For TaW5Mo2 (Pm), the biaxial strain in the (010) plane that gives a volume per atom of 16.374 Å³, within 0.030 Å³, is sought with MACE-MPA-0 calculations in MACE 0.3.16. Runs can be made at -2, -1, 0, +1 and +2 % and at no other settings.

At 0 %, the result is 16.219 Å³. The current value is too low. As stretching a crystal usually gives it more volume, the search steps to +1 % and obtains 16.382 Å³. This is within tolerance of the target, 16.374 Å³, and the search ends after two runs.